Task: find the biaxial strain in the (001) plane that brings the in-plane stress of Nb3Mo2CN4 (Amm2) to -12.9 GPa (tolerance 1.0 GPa). Method: WC, program: SIESTA. Only the following settings are available for calculation: -1.5, -0.75, +0.75 and +1.5 %.

A first calculation at -0.75 % returns -6.2 GPa.

The last result is too high, and more stretching needs more tensile stress. Accordingly, -1.5 % is tried next. It yields -12.7 GPa. This meets the target -12.9 GPa within the tolerance. The search ends, having taken two runs.